Tuning the band gap of HfSnO4 (Cmmm) by biaxial strain in the (001) plane

Task: find the biaxial strain in the (001) plane at which the band gap of HfSnO4 (Cmmm) reaches 2.065 eV, within 0.008 eV. Calculations with PBE in VASP 6.6.1 answer this. At -1, -0.5, 0, +0.5 and +1 % a run is possible, and at no other setting.

The first run, at 0 %, gives 2.148 eV. That is too high. One run cannot show which way to go, so a second one follows at +1 %. It gives 2.065 eV. Here the search ends, since the result is within the tolerance.